Searching among crystals that contain gallium for a chosen formation energy

We want a crystal with a formation energy of −0.135 eV/atom, to within 0.020 eV/atom, from a list of 11 crystals that contain gallium. The calculations, with LDA in GPAW 26.7.0, go one candidate at a time.

Previous calculations have established the volume per atom of every candidate. These values are collected in the following table.

| candidate | volume per atom (Å³) |
|---|---|
| Ga2BP3 (I-4m2) | 16.9 |
| GaSb (NiAs type) | 22.6 |
| AlGa3In2As6 (Cm) | 23.9 |
| AlGa4In3As8 (Pm) | 24.1 |
| AlGa2InP4 (P3m1) | 21.2 |
| Al2GaSbAs2 (P3m1) | 24.3 |
| Cs2LiGaH6 (P-3m1) | 14.6 |
| ScAlGa2S6 (R3) | 18.1 |
| Ga3In2AuBi6 (P3m1) | 32.4 |
| Hf2Ga (I4/mcm) | 18.7 |
| AlGa2Sb3 (P3m1) | 27.9 |

For crystals that contain gallium, earlier results suggest a useful rule: where the volume per atom is larger, the formation energy is mostly higher too. This helps decide which candidate to try.

We start with AlGa4In3As8. Its formation energy is −0.281 eV/atom.

Since the value falls short, the search moves to AlGa2Sb3, whose volume per atom of 27.9 Å³ is larger. It gives −0.143 eV/atom.

That result lies within the tolerance, which makes this crystal the one being sought. The search ends after two runs.